## Finding the pressure that gives KIn9Co2 (P6/mmm) a chosen lattice parameter c

In this search, the setting that changes is the pressure, and the goal is a lattice parameter c of 4.2530 Å for KIn9Co2 (P6/mmm), within 0.0030 Å. All runs use PBE in the unnamed plane-wave code. It helps to keep in mind that the calculations cover just 0, 0.5, 1 and 2 GPa, and nothing beyond these settings.

Starting at 0 GPa, the calculation returns 4.2871 Å.

With the current result too high, physics offers a clear hint: pressure usually shortens the lattice parameters. Following that hint, the search moves to 1 GPa, which gives 4.2547 Å.

This is close enough to the target of 4.2530 Å, so the search stops after two runs.